### Identifying a crystal with the target density of states near the Fermi level among crystals that contain indium

Among 12 crystals that contain indium, we look for one with a density of states near the Fermi level of 0.341 states/eV per atom within 0.020 states/eV per atom, calculating candidates one at a time with PBEsol in Quantum ESPRESSO 7.5. The table lists the mean nearest-neighbour distance of each candidate from previous calculations.

```
candidate,mean nearest-neighbour distance (Å)
MnInF4 (P-43m),1.98
GaIn2As2N (P3m1),2.29
GaIn2AsN2 (P3m1),2.15
InB2As2P (P3m1),2.10
InHg2 (I4/mmm),3.14
In6AgHg (P-6m2),3.19
InAuSe2 (P3m1),2.58
AlIn2Sb2As (F222),2.80
Al3InAu2 (Fmm2),2.70
MnInNi2 (Heusler),2.58
Nb3In (Pm-3n),2.71
Nb2InC (P6_3/mmc),2.38
```

Previous results for crystals that contain indium link a larger mean nearest-neighbour distance mostly to a higher density of states near the Fermi level, and the choice is based on this. The search begins with GaIn2As2N, with a density of states near the Fermi level of 0.108 states/eV per atom. This is too low, so a crystal with a larger mean nearest-neighbour distance follows: InAuSe2 (2.58 Å), which gives 0.188 states/eV per atom. A linear estimate from the last two results places the target at a mean nearest-neighbour distance of about 3.13 Å. The closest remaining candidate is InHg2, at 3.14 Å, which gives 0.346 states/eV per atom. This crystal matches the target of 0.341 states/eV per atom within tolerance and is the one sought, found after three runs.